We have 12 crystals of space group P3m1. We want one whose mean nearest-neighbour distance is 2.486 Å, give or take 0.030 Å. Candidates are calculated one by one with PBEsol in VASP.

The mean atomic mass is already known for every candidate. It is listed below.

| candidate | mean atomic mass (u) |
|---|---|
| Hf2TiC2N | 73.81 |
| InB3AsN3 | 33.02 |
| Si5Ge3C4 | 33.86 |
| Si2C | 22.73 |
| Ga2In4Sb5P | 103.21 |
| In2CoAu | 121.39 |
| Mn6TeSe4S | 67.10 |
| Zr2Hf3W3C4 | 109.79 |
| PdPtPbSb | 157.62 |
| BeCd5Se3S3 | 75.35 |
| Cd5HgS6 | 79.58 |
| Si2Ge | 42.93 |

Earlier work on crystals of space group P3m1 helps here. In those crystals, the mean nearest-neighbour distance mostly rises as the mean atomic mass rises. So we pick candidates accordingly. Our first choice is Si5Ge3C4. The calculation gives 1.993 Å. Too low. The next candidate should have a higher mean atomic mass. We take Ga2In4Sb5P (103.21 u), which gives 2.663 Å. The last two results, joined by a straight line, point to a mean atomic mass of roughly 84.89 u. Next: Cd5HgS6 (79.58 u), result 2.528 Å. A straight line through the last two results puts the target at a mean atomic mass of about 72.23 u. Of the candidates left, Hf2TiC2N comes nearest, at 73.81 u, and it gave 2.218 Å. A higher mean atomic mass should bring the value up. So we try BeCd5Se3S3, at 75.35 u. The result is 2.464 Å. This crystal meets the target of 2.486 Å. The search is complete.